## Searching among crystals of space group Amm2 for a chosen bulk modulus

Suppose we need a crystal with a bulk modulus of 116.74 GPa, within 8.00 GPa, from a set of 13 crystals of space group Amm2. Calculations with MACE-MPA-0 in MACE 0.3.16 are done for one candidate after another. Earlier calculations give the volume per atom for every candidate, as listed in the following table.

```
candidate    volume per atom (Å³)
Y2Re4SiGeC2                15.956
Ba3Ca3Hg4                  36.974
TiNbAl4                    15.925
Co3PtSi2Ge2                12.848
TiTaNb2Ru4                 15.767
Cd2Ag2AsPO8                13.670
ScNbPb2O6                  14.539
FeCoB2                      7.804
W2Si3Ge                    13.915
Zr3Ru2MoSi3                16.291
Ge3SnPb3C                  27.617
KTi2AlO6                   16.775
Hf3TiN2                    14.771
```

For crystals of space group Amm2, a larger volume per atom mostly goes with a lower bulk modulus, as earlier results show. We use this to choose among the candidates.

We begin with Zr3Ru2MoSi3, which gives 194.53 GPa. This is too high, so we turn to a crystal with a larger volume per atom: Ge3SnPb3C, with 27.617 Å³. It gives 50.11 GPa. Being below the target, this points to a smaller volume per atom, so we try KTi2AlO6 at 16.775 Å³. It yields 76.16 GPa. A search of this kind can end without a result, and this one did. The rule that steered the search, together with the values already obtained, places the wanted volume per atom between 16.291 Å³ and 16.775 Å³. None of the remaining candidates lies in that interval, and the closest result, 76.16 GPa, belonged to KTi2AlO6.